### Screening of films that contain oxygen for a given ionisation energy

This search aims to identify, among 12 films that contain oxygen, one whose ionisation energy equals 5.75 eV within 0.10 eV. The ionisation energy of each candidate is computed individually with PBEsol in Quantum ESPRESSO.

For each candidate, the mean nearest-neighbour distance has already been calculated. The values are as follows.

```
candidate         crystal structure                    film  mean nearest-neighbour distance (Å)
Al2O3(0001)                       –  9 Å, Al at the surface                                 1.80
Zr4HfO10(100)                  I4/m                   8.0 Å                                 2.01
TiZnO3(0001)                    R-3                   4.6 Å                                 1.88
NaScO2(11-20)                  R-3m                   4.7 Å                                 2.11
ScGa2InO6(10-10)              P-3m1                   8.6 Å                                 1.95
AlInO3(11-20)                   R3c                   7.7 Å                                 1.90
LaYO3(11-20)                   P3m1                   5.7 Å                                 2.20
K2PdO2(010)                    Immm                   5.3 Å                                 2.20
Mg4ZnO5(100)                   C2/m                   4.3 Å                                 1.86
Sc2O3(100)                     C2/m                  17.2 Å                                 2.05
Zn2GeO4(110)                  I-42d                   5.0 Å                                 1.80
LaGaO3(11-20)                  R-3c                   8.3 Å                                 2.02
```

The choice of the next candidate is guided by earlier results for films that contain oxygen, in which a larger mean nearest-neighbour distance is mostly accompanied by a lower ionisation energy.

Beginning with Zn2GeO4(110), the calculation yields an ionisation energy of 7.92 eV. As the value is too high, a candidate with a larger mean nearest-neighbour distance is selected, namely Zr4HfO10(100), with 2.01 Å. Its result is 4.08 eV. From the last two results, a straight line gives a mean nearest-neighbour distance of about 1.92 Å as the estimate for the target. The candidate closest to it among those remaining is AlInO3(11-20) (1.90 Å), for which the calculation gives 6.63 eV. On a linear estimate from the last two results, the target corresponds to a mean nearest-neighbour distance of about 1.94 Å. The nearest remaining candidate is ScGa2InO6(10-10), with 1.95 Å. It gives 6.38 eV. No remaining candidate has a mean nearest-neighbour distance in the range indicated by the search, from 1.95 Å to 2.01 Å, and the search is therefore closed. That range follows from the results so far together with the rule applied throughout. Of the crystals computed, ScGa2InO6(10-10) came closest, with 6.38 eV.